# Selecting from crystals of space group Cmmm by maximum zone-centre phonon frequency without LO shift

Target: a maximum zone-centre phonon frequency without LO shift of 855.95 cm⁻¹ ± 30.00 cm⁻¹, sought among 13 crystals of space group Cmmm. Each candidate is a separate PBEsol calculation in VASP. Previous calculations supply the volume per atom of each candidate, shown in the table that follows.

```json
[
  {"candidate": "MgFeF4", "volume per atom (Å³)": 11.4},
  {"candidate": "ScNbO4", "volume per atom (Å³)": 11.8},
  {"candidate": "WSiO4", "volume per atom (Å³)": 9.4},
  {"candidate": "Ta2O5", "volume per atom (Å³)": 13.8},
  {"candidate": "Cs5Br2Cl3", "volume per atom (Å³)": 35.6},
  {"candidate": "HfGe3O8", "volume per atom (Å³)": 10.2},
  {"candidate": "TlBiCl4", "volume per atom (Å³)": 34.4},
  {"candidate": "TlAsI4", "volume per atom (Å³)": 40.5},
  {"candidate": "Ni5Si3", "volume per atom (Å³)": 10.7},
  {"candidate": "ZrHfO4", "volume per atom (Å³)": 12.5},
  {"candidate": "TaW", "volume per atom (Å³)": 16.5},
  {"candidate": "TlBiBr4", "volume per atom (Å³)": 38.8},
  {"candidate": "TlBiI4", "volume per atom (Å³)": 46.0}
]
```

Earlier work on crystals of space group Cmmm suggests that their volumes per atom and maximum zone-centre phonon frequencies without LO shift mostly move in opposite directions, a larger volume per atom going with a lower maximum zone-centre phonon frequency without LO shift. That guided the selection here.

Starting with TlAsI4, the calculated maximum zone-centre phonon frequency without LO shift is 177.64 cm⁻¹.

With the result too low, the next choice is HfGe3O8, which has a smaller volume per atom (10.2 Å³). The calculation gives 827.29 cm⁻¹.

This crystal is therefore the one sought, and the search ends here.